Which of these 10 crystals of space group Amm2 has a formation energy of -0.29 eV/atom, within 0.05 eV/atom? We calculate the formation energy with PBEsol in the unnamed code, one candidate at a time. For each candidate, the volume per atom is known from previous calculations. We list these values first.

| candidate | volume per atom (Å³) |
|---|---|
| GaIn3As4 | 26.79 |
| AlIn3Sb3As | 31.49 |
| Ta5Nb3N8 | 10.44 |
| Co2Pd4Si3 | 12.82 |
| VWSi2Ge2 | 13.79 |
| Y3Mg3CuAg2 | 21.95 |
| Ti2Al5Ag | 15.64 |
| MgZnCd2O4 | 13.81 |
| Ti3W3Si4 | 14.33 |
| GaIn3N4 | 14.42 |

Among crystals of space group Amm2, a larger volume per atom has mostly gone with a higher formation energy in earlier results. This tells us where to look first.

The first candidate is AlIn3Sb3As, and its formation energy comes out as -0.09 eV/atom.

Too high. We therefore choose GaIn3As4, with a smaller volume per atom of 26.79 Å³, and obtain -0.21 eV/atom.

Drawing a straight line through the two latest results, we expect the target at a volume per atom of about 23.66 Å³. We take Y3Mg3CuAg2, at 21.95 Å³, and obtain -0.08 eV/atom.

The result for Y3Mg3CuAg2 moved away from the target, against the rule of thumb. So volume per atom is not all that counts, and we carry on with the search. To bring the result down, we pick a crystal with a smaller volume per atom, namely Ti2Al5Ag at 15.64 Å³. The calculation gives -0.31 eV/atom.

This crystal is the one we were looking for, since its result lies within the tolerance of the target.